We searched for the strain along [0001] under uniaxial stress that brings the lattice thermal conductivity at 300 K of SiO2 (P3_121) to 4.19 W/(m K) within 0.06 W/(m K), using PBEsol in VASP 6.6.1. The calculations are limited to 0, +1.2, +2.4 and +3.6 %.

At 0 %, the starting value is 5.02 W/(m K). With the first run at an extreme setting and its value too high, the search can only continue to one side. +1.2 % gives 4.65 W/(m K). A linear estimate from the last two runs puts the target at about +2.7 %, so we run the closest setting, +2.4 %, and get 4.20 W/(m K). The result is within tolerance, which ends the search after three runs.